## Pressure as a handle on the volume per atom of Zn (hcp)

We look for the pressure that gives Zn (hcp) a volume per atom of 13.96 Å³, within 0.02 Å³, using PBEsol calculations in the unnamed plane-wave code. For this exercise, the available settings are limited to -2, -1, 0, 0.3, 0.7, 1.5, 3 and 5 GPa.

The first run, at 0.7 GPa, gives 13.90 Å³. So far the result is too low, and it is known that pressure lowers the volume per atom. The search therefore continues with -1 GPa and obtains 14.18 Å³. The last two runs, joined by a straight line, point to about 0.34 GPa. At 0.3 GPa, the nearest setting available, the result is 13.96 Å³. This result lies within the tolerance, and the search ends here.